## Screening crystals that contain rubidium for a target band gap

To find which of 12 crystals that contain rubidium has a band gap of 1.210 eV within 0.100 eV, candidates are calculated one at a time with WC in GPAW 26.7.0. The calculations start from structures that had already been relaxed with PBEsol.

Below, each candidate is listed with its mean atomic mass, which is known beforehand.

```
candidate,mean atomic mass (u)
RbFeF4 (P4/mmm),36.2
RbMnF3 (cubic perovskite),39.5
Rb2AgPO4 (P2_1/m),46.7
RbZnF3 (cubic perovskite),41.6
RbKS3 (Cmc2_1),44.1
Rb3Lu2P3 (R-3m),87.4
RbSn2PCl6 (P4/mmm),56.7
RbAu3IBrCl2 (P4/mmm),119.3
Rb3Y2P3 (R-3m),65.9
Rb3TaNb2O9 (Cm),51.1
Rb2Al2Sb2O7 (P-3m1),44.6
RbNaCO3 (P3m1),28.1
```

Among crystals that contain rubidium, a higher mean atomic mass has mostly gone with a smaller band gap in earlier results, and the search uses this as a guide.

First, RbSn2PCl6 is calculated. Its band gap is 0.000 eV. To bring the value up, a crystal with a lower mean atomic mass is chosen: RbFeF4, at 36.2 u. It gives 1.135 eV. This is the crystal the search was looking for, found after two runs.